Using PBE in VASP, we look for the share of Bi replaced by Sb at which the lattice parameter c of AlWBi (I4mm) comes to 8.85 Å, with a tolerance of 0.03 Å. The calculations are possible at 0, 25, 50, 75 and 100 % and at no other setting.

We start at 25 % and obtain 8.98 Å. The value lies above the target. Since a single run does not tell us the direction, we try 50 % next and obtain 8.84 Å. The result falls within the tolerance, so no further run is needed. Interpolation between the runs places the exact value of 8.85 Å at about 48.2 %.